At what biaxial strain in the (001) plane does WMo2TeO12 (Cm) reach a minimum direct gap of 2.48 eV, to within 0.02 eV? Calculations with GLLB-SC in GPAW 26.7.0 answer this. Before these calculations, all structures had been relaxed using PBEsol. Any answer must be taken from the settings that can actually be run, which are -1.5, -1, -0.5 and 0 %.

Starting at -0.5 %, the result is 2.34 eV. That is too low, and a single run does not show which way to go, so a second run is made at -1 %. It gives 2.47 eV. The result lies within the tolerance, which ends the search after two runs.